Screening crystals that contain silicon for a chosen effective hole mass

Out of 11 crystals that contain silicon, we want the one with an effective hole mass of 2.089 mₑ, within 0.080 mₑ. Candidates are calculated in turn with PBE, using SIESTA. For each candidate, the minimum direct gap is already known from earlier calculations, as listed here.

```
candidate,structure,minimum direct gap (eV)
ZrSi2GeO8,I-4m2,0.940
SiGe5N8,R-3m,1.782
NaLiSiH6,F-43m,1.788
TiPtSi,half-Heusler,1.738
Hf2SiGeO8,Cmm2,2.441
SnSiO4,C222_1,2.946
LuInSi2O7,C2,3.279
HfSiO4,P-3m1,4.152
Mg4Zr2SiSnN8,P1,2.583
SnSiO4,P-3m1,1.416
Cu4SiCS6,C2,0.859
```

For crystals that contain silicon, earlier results point to a pattern: when the minimum direct gap is larger, the effective hole mass is mostly larger as well. We choose candidates with that in mind.

The first candidate is Cu4SiCS6, and its effective hole mass comes out as 0.677 mₑ. Too low. We move to a larger minimum direct gap and take Mg4Zr2SiSnN8, with 2.583 eV, which gives 2.165 mₑ. That matches the target 2.089 mₑ within the tolerance, so this is the crystal we wanted.